To answer at which share of Zn replaced by Cu the volume per atom of ZnS (zinc blende) reaches 17.8 Å³ within 0.1 Å³, runs with LDA in SIESTA are carried out. Within this work, runs are possible at 0, 25, 50, 75 and 100 % and at no other settings.

The first run, at 25 %, gives 18.4 Å³. Since the value is too high and one run alone cannot show the direction, a second run follows at 0 %, giving 19.0 Å³.

A straight line through the last two runs reaches the target at about 50 %. The nearest available setting is 50 %, and it gives 17.8 Å³. Since this result is close enough to the target of 17.8 Å³, the search ends.